Mg4SiSnO8 (F-43m), density. Want 5.35 g/cm³, within 0.09 g/cm³. Will scan share of Mg replaced by Zn. r2SCAN+D3(BJ)-ATM calculations in the unnamed code. Settings are limited to 0, 25, 50, 75 and 100 %. Other values cannot be run.

Initial setting 75 %. Got 5.59 g/cm³. Value too high so far. Direction unknown, so tried 100 %. Got 6.02 g/cm³.

A line through the last two points hits the target near 61 %. Closest option is 50 %. Got 5.16 g/cm³. The search ends here. The results for 50 % and 75 % bracket 5.35 g/cm³, but both miss the tolerance. 50 % comes closest with 5.16 g/cm³. A line through the two results hits 5.35 g/cm³ near 61 %.